The goal is a volume per atom of 12.047 Å³ for LaYV2O8 (I-4), with a tolerance of 0.020 Å³. We vary the biaxial strain in the (100) plane and calculate each case with PBEsol in the unnamed code. Only a fixed set of settings can be run: -3, -2, -1 and 0 %.

At −2 %, the starting point, the value comes out as 12.163 Å³.

Here the result is too high. Since stretching a crystal usually gives it more volume, we can tell where to look rather than guess. The next run uses −3 %, and it yields 12.046 Å³.

This is within the tolerance of the target, so the search ends after two runs.

The runs can also be interpolated. This gives about −2.99 % as the setting for exactly 12.047 Å³.